For RuSi (CsCl type), the task is to find the pressure at which the density equals 8.638 g/cm³ to within 0.020 g/cm³. The runs below are PBE calculations done in GPAW. The runs can only be made at the following settings: 0, 3, 6 and 12 GPa.

The search begins with a run at 3 GPa, which gives 8.542 g/cm³.

At this point the value is too low. It is known that pressure raises the density, so the search moves to 6 GPa. The result there is 8.636 g/cm³.

That is close enough to 8.638 g/cm³, and no further runs are needed.